The task is to find the strain along [110] under uniaxial stress at which the mean nearest-neighbour distance of Si2GeSn (P-4m2) reaches 2.4943 Å, within 0.0004 Å. We answer this with GFN1-xTB calculations in tblite 0.8.0. You can pick from -1.6, -0.8, 0, +0.8 and +1.6 %, and no other settings are possible for the runs.

The first setting is −1.6 %, which gives 2.4922 Å.

A value that is too low has to be corrected, and because stretching a crystal usually moves its atoms apart, the correction means going to −0.8 %. That run gives 2.4943 Å. The result lies within the tolerance, which completes the search.